For Au2WS4 (P-42m), the volume per atom is to reach 24.00 Å³, within 0.02 Å³. The strain along [110] under uniaxial stress needed for this is found with PET-OMat-S+D3(BJ) calculations in UPET 0.3.1. Values can be obtained at -3, -1.5, 0, +1.5 and +3 %, but not in between.

The search starts at 0 %. This gives 24.26 Å³. The next run uses −3 % and gives 23.99 Å³. This choice follows from the last result, which was too high, and from the fact that stretching a crystal usually gives it more volume. This is within the tolerance. The search ends here. Between the runs, an interpolation gives −2.89 % as the setting for exactly 24.00 Å³.